**Biaxial strain in the (0001) plane needed for a chosen minimum direct gap in AlAsO4 (P3_121)**

For AlAsO4 (P3_121), we look for the biaxial strain in the (0001) plane that brings the minimum direct gap to 3.617 eV, to within 0.005 eV, using WC calculations in SIESTA. Before these calculations, the crystal structures were relaxed with PBE. Runs can be done only at 0, +1, +2 and +3 %, and at no other settings.

Run one is at 0 % and comes out at 3.675 eV. Run one used an extreme setting, and its value was too high. That leaves settings on one side only, and +2 % comes next, giving 3.616 eV. At +2 % the result is 3.616 eV, which meets the target of 3.617 eV. That took two runs.